Among 11 crystals that contain magnesium, one with a Young's modulus of 102 GPa is sought. The tolerance is 4 GPa. Candidates are calculated one after the other with SevenNet-0 in SevenNet 0.13.0.

Each candidate already has a calculated volume per atom. The values are as follows.

```
candidate       structure  volume per atom (Å³)
MgCo2O3              Imm2                12.251
Mg3ZnS4             Pm-3m                17.569
MgZnIn4S8           F-43m                22.586
MgHfO3               C2/m                13.238
Mg3Zn2CdTe6            Pm                33.058
MgCoF4               Cmmm                11.764
Mg3ScAl3In2O12         Cm                11.404
MgZn6CdO8              Cm                12.908
MgSiO3                R-3                 9.078
Ba3CaMg2B3O9F3         R3                14.577
MgGeO3               C2/m                11.287
```

Earlier results cover crystals that contain magnesium. In them, a lower Young's modulus usually accompanies a larger volume per atom. That trend guides which candidate comes next.

MgGeO3 is calculated first. Its Young's modulus is 161 GPa. The result is too high. Next comes Ba3CaMg2B3O9F3, with a larger volume per atom of 14.577 Å³. Its value is 65 GPa. A linear estimate from the last two results points to a volume per atom near 13.309 Å³. The closest candidate left is MgHfO3, with 13.238 Å³. Its result is 96 GPa. The value falls short. A smaller volume per atom should help. MgZn6CdO8 has 12.908 Å³ and gives 100 GPa. This crystal is the one sought. The search ends.